# GaInSb2 (P3m1): adjusting biaxial strain in the (0001) plane to reach a chosen maximum zone-centre phonon frequency without LO shift

This section searches for the biaxial strain in the (0001) plane that brings the maximum zone-centre phonon frequency without LO shift of GaInSb2 (P3m1) to 200.8 cm⁻¹, within 0.6 cm⁻¹. All runs use PBE in GPAW 26.7.0. Only the settings -3, -2, -1 and 0 % are open to us for calculations.

The search starts at 0 %, where the result is 196.5 cm⁻¹. I start at one end of the range, and the result falls short. This leaves settings on one side only. With −2 %, the value becomes 203.3 cm⁻¹. A straight line through the last two runs reaches the target at about −1.3 %. The nearest available setting is −1 %, which gives 200.7 cm⁻¹. Since the value is within the tolerance, the search ends.

Here are all the runs described above, listed from first to last:

| strain (%) | max. phonon at Γ, no LO shift (cm⁻¹) |
|---|---|
| 0 | 196.5 |
| −2 | 203.3 |
| −1 | 200.7 |